Mean nearest-neighbour distance of NiPt3Si3Ge (Pm) as a function of pressure

The pressure at which the mean nearest-neighbour distance of NiPt3Si3Ge (Pm) equals 2.3717 Å, to within 0.0009 Å, is found by calculations in the unnamed plane-wave code with PBEsol. Admissible settings: 0, 2.5, 5 and 7.5 GPa. No intermediate values can be computed.

Starting at 0 GPa gives 2.3786 Å. The last result is too high, and pressure usually brings the atoms closer together. Accordingly, 5 GPa is tried next. It yields 2.3660 Å. A line through the last two points meets the target at about 2.7 GPa. The run at 2.5 GPa, the nearest setting, yields 2.3721 Å. The result lies within the tolerance, and the search stops here, after three runs.